Calculations with r2SCAN in GPAW were used to determine the thickness of a film with (001) faces at which PbF2 (Pnma) attains an ionisation energy of 6.552 eV, within 0.020 eV. Within this study, runs can be made at 3.8, 7.6, 11.5 and 15.3 Å and at no other setting.

The first run, at 7.6 Å, gives 6.691 eV. This is too high. Since one run does not show which direction to take, a second run was made at 11.5 Å, giving 6.587 eV. Moving further in the same direction, to 15.3 Å, yields 6.540 eV. Since this result is within the tolerance, no further runs were needed. In total, the search took three runs.